At what thickness of a film with (11-20) faces does the ionisation energy of Al2SbP (P3m1) come to 5.333 eV? A result within 0.030 eV is accepted, and each run is made with r2SCAN in VASP. The settings at which a calculation may be performed are restricted to 6.1, 10.2, 14.3 and 18.4 Å.

At 14.3 Å, the calculation yields 4.932 eV. A value below the target is obtained, and a second point is needed to see the trend. At 18.4 Å, the result is 4.825 eV. As the last step led away from the target, the next run is placed on the other side, at 10.2 Å, giving 5.157 eV. The last step went in the right direction but not far enough, so the setting is moved further, to 6.1 Å. This gives 5.335 eV. The target of 5.333 eV is thus met within the tolerance, and the search is complete after four runs.